The question is which biaxial strain in the (001) plane brings the mean nearest-neighbour distance of SnPbTeSe (P4/mmm) to 3.1510 Å, within 0.0009 Å. Each run uses PBE in GPAW. Only the settings 0, +1.2, +2.4 and +3.6 % are available for runs.

Run one: +2.4 %, with 3.1400 Å. The value falls short of the target, and the right direction is not yet clear. At 0 %, the result is 3.1513 Å. That meets the target of 3.1510 Å within tolerance. The search stops here, after two runs.